Choosing the biaxial strain in the (001) plane for a wanted density of Ni3Ag3Sn2 (Pm)

Question: at which biaxial strain in the (001) plane does the density of Ni3Ag3Sn2 (Pm) reach 9.93 g/cm³, within 0.02 g/cm³? Calculations with LDA in SIESTA 5.4.2 answer it. Settings are limited to 0, +1, +2 and +3 %.

The first run, at +1 %, gives 10.14 g/cm³. Stretching a crystal usually lowers its density. With the current value too high, the next setting is +3 %, which yields 9.94 g/cm³. This is within tolerance of the target, so the search ends.